**Finding the share of As replaced by Ge that gives Bi3As5 (R3m) a target lattice parameter a**

At what share of As replaced by Ge does Bi3As5 (R3m) reach a lattice parameter a of 8.1584 Å, within 0.0010 Å? I worked it out with PET-OMAD-S calculations in UPET. My runs are limited to 0, 5, 10 and 20 %, with nothing in between.

My first run was at 0 %, which gives 8.1948 Å. With the first run placed at one end of the range of settings and its result too high, all remaining candidates lie on a single side. Among them, 5 % comes next, and it gives 8.1766 Å. Linearly, the last two runs point to about 10.0 %. I used 10 %, the nearest available setting, which comes out at 8.1617 Å. That moves toward the target but falls short, so I pushed on to 20 %. The result is 8.1582 Å. That meets the target within the tolerance, after four runs.

If it helps, all the runs mentioned above are collected below, oldest first.

| share replaced (%) | a (Å) |
|---|---|
| 0 | 8.1948 |
| 5 | 8.1766 |
| 10 | 8.1617 |
| 20 | 8.1582 |